Task: find the biaxial strain in the (001) plane that gives InP (zinc blende) a maximum zone-centre phonon frequency without LO shift of 320.39 cm⁻¹, within 1.00 cm⁻¹. The answer comes from GFN1-xTB calculations done in tblite 0.8.0. The available settings are -3, -1.5, 0, +1.5 and +3 %, and no others can be run.

The search starts at 0 %. The result is 332.79 cm⁻¹. The value lies above the target. Since the direction is not yet known, a second run follows at +3 %. It gives 320.20 cm⁻¹. That meets the target within the tolerance, so the search finishes with two runs.